## Picking from crystals of space group R-3m by minimum direct gap

Goal: which of 8 crystals of space group R-3m has a minimum direct gap of 1.18 eV, within 0.10 eV? Minimum direct gap calculated one candidate at a time, with PBEsol in VASP. Each candidate already has a calculated formation energy. The values are below.

| candidate | formation energy (eV/atom) |
|---|---|
| In2BrCl | -0.7120 |
| Mg6ZnO7 | -2.6191 |
| In3BN4 | 0.5572 |
| Cs2Cd2Br3Cl3 | -1.4447 |
| LuAl2CNO | -1.6297 |
| Mg2Sc3AlO8 | -3.2722 |
| LaGe2BiO6 | -1.6040 |
| Mg2ZnCdO4 | -1.9946 |

Earlier results on crystals of space group R-3m: as the formation energy rises, the minimum direct gap mostly falls. A higher formation energy usually means a smaller minimum direct gap. This guides which candidate to try. Run 1 is Mg2ZnCdO4. Its minimum direct gap comes out at 1.75 eV. The value is too high. With a higher formation energy of -1.4447 eV/atom, Cs2Cd2Br3Cl3 is next and gives 0.96 eV. Linear estimate for formation energy: -1.5978 eV/atom. LaGe2BiO6 is closest among those left, with -1.6040 eV/atom. Value 0.80 eV. LaGe2BiO6 does not follow the rule. Other factors besides formation energy matter. Going on. Under target, so lower formation energy next. Candidate LuAl2CNO, formation energy -1.6297 eV/atom. Result: 1.16 eV. This is the one. We stop here.